# Worked exercise: searching crystals of four elements for a given density

Calculations with r2SCAN in VASP 6.6.1, one candidate at a time, are used to find which of 11 crystals of four elements has a density of 5.559 g/cm³, within 0.200 g/cm³.

The mean atomic mass is already known for every candidate, as listed below.

| candidate | mean atomic mass (u) |
|---|---|
| RbHf2InO6 (P4/mmm) | 65.3 |
| KAs4BrO6 (P6/mmm) | 42.9 |
| CoPd3Te2Se2 (P3m1) | 98.9 |
| In2CuAgSe4 (I-4) | 89.6 |
| KLiBi2O6 (R3m) | 56.0 |
| Ca2ZrTiO6 (I4/m) | 31.5 |
| Hf2GeSnO8 (Imm2) | 56.4 |
| Ga5InSb5As (Cm) | 95.6 |
| K2PdBr3Cl (Amm2) | 65.7 |
| Lu2YAlN (P4/mmm) | 96.0 |
| AlCuSeS (Cc) | 50.4 |

For crystals of four elements, earlier results suggest that the density tends to be higher when the mean atomic mass is higher. We let this guide the search. For the first candidate, Lu2YAlN, we obtain a density of 7.812 g/cm³. Since the value is too high, we look for a lower mean atomic mass. K2PdBr3Cl, at 65.7 u, gives 3.342 g/cm³. Since the value is too low, we look for a higher mean atomic mass. Ga5InSb5As, at 95.6 u, gives 5.517 g/cm³. That matches the target of 5.559 g/cm³, and the search is complete.